Calculations with PET-OMAD-S in UPET are used to determine the pressure at which CdAg (CsCl type) attains a density of 10.10 g/cm³, to within 0.03 g/cm³. Only the settings 0, 1.5, 3 and 6 GPa are open to calculation, which means that the value in question has to be located within this fixed set.

Starting at 1.5 GPa, one obtains 10.27 g/cm³. It is known that pressure raises the density. With the current value too high, this fixes the side on which the search must continue, and the run with 0 GPa returned 10.10 g/cm³. The result falls within the tolerance of the target, and the search is complete after two runs.